Finding the biaxial strain in the (100) plane that gives GaInSbAs (Pmm2) a chosen mean nearest-neighbour distance

Which biaxial strain in the (100) plane gives GaInSbAs (Pmm2) a mean nearest-neighbour distance of 2.6131 Å, within 0.0020 Å? To find out, we calculate the mean nearest-neighbour distance with PET-OMat-S in UPET at several settings. We can carry out runs at -1.6, -0.8, 0, +0.8 and +1.6 % and at no other settings.

The first run, at +1.6 %, gives 2.6430 Å. So far the value is too high. Physics gives a clear hint here: stretching a crystal usually moves its atoms apart. Following that hint, we move to +0.8 % and obtain 2.6345 Å. Since we are closer but not yet there, the next run goes further, to 0 %. It gives 2.6258 Å. Drawing a straight line through the last two results, we expect the target at roughly -1.17 %. We run at -0.8 %, the closest available setting, and obtain 2.6174 Å. The last step went the right way but not far enough, so we go on to -1.6 %. This gives 2.6095 Å. Linear interpolation between -1.6 % and -0.8 % suggests the target of 2.6131 Å would be reached at about -1.24 %, but that is not one of the available settings. Neither -1.6 % nor -0.8 % lands within the tolerance. The closer one is -1.6 %, which gives 2.6095 Å.